**Locating the pressure at which GaSbTeS2 (Imm2) reaches the wanted lattice parameter a**

Goal: find the pressure at which the lattice parameter a of GaSbTeS2 (Imm2) reaches 7.036 Å, within 0.020 Å. We run r2SCAN calculations in GPAW. The setup allows runs at 0, 1, 2, 3 and 4 GPa and at no other settings.

We begin with 0 GPa, which yields 7.255 Å. The value so far is too high. Since pressure usually shortens the lattice parameters, the next run moves to 1 GPa, which gives 7.148 Å. From the last two runs a straight line gives roughly 2.0 GPa. We take 2 GPa as the nearest setting. Result: 7.048 Å. That lies close enough to 7.036 Å, and the search ends after three runs.

Below, every run from this note appears in the order of execution.

| pressure (GPa) | a (Å) |
|---|---|
| 0 | 7.255 |
| 1 | 7.148 |
| 2 | 7.048 |